The target is a volume per atom of 15.03 Å³ for YTaO4 (C2/m), within 0.01 Å³. We calculate with PET-OMAD-S in UPET 0.3.1 to locate the strain along [100] under uniaxial stress that gives it. Runs are available at -3, -2, -1 and 0 % and at no other setting.

The first run, at 0 %, gives 15.09 Å³.

The value so far is too high. Since stretching a crystal usually gives it more volume, the search moves to −1 %, which gives 15.03 Å³.

This is within the tolerance, so the search ends.